## Biaxial strain in the (001) plane required for a given in-plane stress in TiGa (P4/mmm)

The search determines the biaxial strain in the (001) plane at which the in-plane stress of TiGa (P4/mmm) reaches −2.5 GPa to within 0.5 GPa, using PET-MAD-S 1.6 calculations in UPET 0.3.1. Values exist only at -2.4, -1.2, +1.2 and +2.4 %, with no intermediate settings.

Run one, at +1.2 %, gives 2.2 GPa.

The value so far is too high. Since more stretching needs more tensile stress, the next run uses −1.2 %, which gives −2.5 GPa. The search ends at −1.2 %, where the value of −2.5 GPa meets the target.